The aim is to find the strain along [0001] under uniaxial stress that brings the mean nearest-neighbour distance of Ga2O3 (R-3c) to 1.935 Å, to within 0.001 Å. Each run is a calculation with r2SCAN in VASP. Calculations are available only at -2, -1, 0, +1 and +2 %.

A first run at 0 % yields 1.932 Å. The value found up to this point is too low. Stretching a crystal usually moves its atoms apart, so the search moves to +2 %, where the result is 1.937 Å.

A linear estimate from the two latest runs gives about +1.2 %. Running at +1 %, the closest available setting, yields 1.935 Å. The result is within the tolerance, and with that the search is complete after three runs.